## Biaxial strain in the (001) plane as a means of setting the density of BiI (C2/m)

The aim is to identify the biaxial strain in the (001) plane for which BiI (C2/m) exhibits a density of 6.93 g/cm³ within 0.02 g/cm³. The calculations employ PBE+D3(BJ) as implemented in GPAW 26.7.0. The set of settings at which runs were possible comprises 0, +1.5, +3 and +4.5 % and no others.

The first run, at 0 %, gives 7.08 g/cm³. The current value is too high. As stretching a crystal usually lowers its density, the appropriate next setting is +1.5 %, for which the calculation returned 6.94 g/cm³. This value lies within the tolerance, and the search therefore ends after two runs.